**Pressure needed for a target density of AlB3N4 (Pmm2)**

For AlB3N4 (Pmm2), the density depends on the pressure. Runs with rev-vdW-DF2 in VASP 6.6.1 find the pressure that gives 2.71 g/cm³, within 0.01 g/cm³. Calculations can be done at 0, 1.5, 3, 4.5 and 6 GPa and at no other setting.

First run at 0 GPa. Result: 2.49 g/cm³.

The value is too low. We know that pressure raises the density. So we move to 1.5 GPa. The result is 2.58 g/cm³.

Drawing a straight line through the last two results points to about 3.7 GPa. The next run is at 3 GPa, the nearest possible. It gives 2.65 g/cm³.

A straight line through the last two runs reaches the target at about 4.3 GPa. The nearest available setting is 4.5 GPa. It gives 2.71 g/cm³.

The target 2.71 g/cm³ is met within the tolerance. The search ends here.